We sought the strain along [100] under uniaxial stress at which the Fermi velocity of Ti2CN (P4/mmm) reached 6.03 ×10⁵ m/s to within 0.01 ×10⁵ m/s, using PBE calculations in FLEUR MaX-R8.1. Before these calculations, the crystal structures were relaxed with PBEsol. The available runs covered -1, 0, +1 and +2 % and no other settings.

The first run, at 0 %, gave 6.10 ×10⁵ m/s. The result exceeded the target. To find the direction, a second run followed at +1 %, which gave 6.07 ×10⁵ m/s. From a straight line through the last two points, the target lay at about +2.3 %. The run at +2 %, the nearest setting, gave 6.03 ×10⁵ m/s. That result lay close enough to the target of 6.03 ×10⁵ m/s, so no further runs were made.